**Ba2TaBiO6 (C2/m): biaxial strain in the (001) plane required for a target strain normal to the plane**

At which biaxial strain in the (001) plane does the strain normal to the plane of Ba2TaBiO6 (C2/m) come to 1.0 %, within 0.1 %? This is determined with PBEsol in VASP 6.6.1. Runs exist for -1, -0.5, +0.5 and +1 % and for no other setting.

A first run at +1 % gives -1.0 %. -0.5 % is chosen next because the value is too low and a crystal that is stretched in a plane usually gets thinner across it. It gives 0.5 %. From a straight line through the last two results, the target lies at about -1.00 %. We run at -1 %, the nearest setting available, and obtain 1.0 %. This meets the target within tolerance, which ends the search.